The task is to find, among 10 crystals of space group C2/m, a crystal with a formation energy of -1.8211 eV/atom, give or take 0.0700 eV/atom. Calculations with PBEsol, carried out in VASP 6.6.1, are made for one candidate after another.

The mean atomic mass is already known for every candidate, and the table below lists it.

| candidate | mean atomic mass (u) |
|---|---|
| Cs4NiPdBi4 | 153 |
| CoPt | 127 |
| NbV3Se8 | 73 |
| Co3Se4 | 70 |
| InSn | 117 |
| Sr2FeTeO6 | 45 |
| Nb8CN7 | 53 |
| NbPt2Te2Se4 | 117 |
| Sr2TaBiO6 | 66 |
| Ag3Au5Sn8 | 141 |

Among crystals of space group C2/m, a higher mean atomic mass has mostly gone together with a higher formation energy in earlier results, and the search uses this to decide which candidate to try. For the first candidate, InSn, the formation energy is found to be -0.0057 eV/atom. That result is too high, so a crystal with a lower mean atomic mass comes next: Sr2FeTeO6, whose mean atomic mass is 45 u. It gives -1.8363 eV/atom. With that, the search is over, since this crystal matches the target within the tolerance after two runs.